### Selection of crystals of three elements by minimum direct gap

Among 13 crystals of three elements, one is sought whose minimum direct gap equals 4.232 eV, to within 0.300 eV. Candidates are calculated one after another with r2SCAN, using the unnamed code.

Previous calculations have established the mean nearest-neighbour distance of each candidate, and these values are summarized in the table.

| candidate | structure | mean nearest-neighbour distance (Å) |
|---|---|---|
| ScAuC | P6_3mc | 2.316 |
| CsCaF3 | cubic perovskite | 2.446 |
| ZrSO | P4/nmm | 2.381 |
| CuAgBr2 | P3m1 | 2.497 |
| CuPN2 | I-42d | 1.760 |
| Al4SbAs3 | Amm2 | 2.486 |
| Mg3BiSb | P3m1 | 2.914 |
| LiAlO2 | I4_1/amd | 1.895 |
| AlI3O9 | P6_3 | 1.821 |
| CdHg2Te3 | C2 | 2.717 |
| Th2SN2 | I4/mmm | 2.536 |
| Sc2HgS4 | P-42m | 2.468 |
| Zr3HfO8 | Immm | 2.095 |

Among crystals of three elements, previous calculations indicate that a larger mean nearest-neighbour distance generally accompanies a smaller minimum direct gap. The search is directed accordingly. For Al4SbAs3, the first candidate, the minimum direct gap is found to be 1.179 eV. This result is too low, so a crystal with a smaller mean nearest-neighbour distance is taken next: Zr3HfO8, whose mean nearest-neighbour distance is 2.095 Å. It gives 4.199 eV. This crystal thus satisfies the condition of the search, which ends here.